We determine, with rigid-ion Morse in LAMMPS 22 Jul 2025, the biaxial strain in the (001) plane at which Zn2SnO4 (Pbam) attains a mean nearest-neighbour distance of 1.9783 Å to within 0.0006 Å. Calculations are available only at -0.5, 0, +0.5 and +1 %.

A first calculation at 0 % yields 1.9701 Å. With the value too low, the next step follows from physics: stretching a crystal usually moves its atoms apart. Hence +1 %, giving 1.9787 Å. This is within tolerance of the target, and no further runs are needed. Interpolation between the runs places exactly 1.9783 Å at about +0.953 %.